We want the mean nearest-neighbour distance of TiW2 (C2/m) to be 2.6571 Å, within 0.0060 Å. The question is which thickness of a film with (100) faces gives this. Calculations with PET-MAD-S 1.6 in UPET answer it. A calculation is possible at 3.9, 7.8, 11.8 and 15.7 Å, but at no other setting.

The first run is at 15.7 Å. It gives 2.6725 Å.

Since the first run sits at the end of the range and gives a value that is too high, only one direction is open. We try 11.8 Å. This gives 2.6578 Å.

That is within the tolerance, and no further run is needed.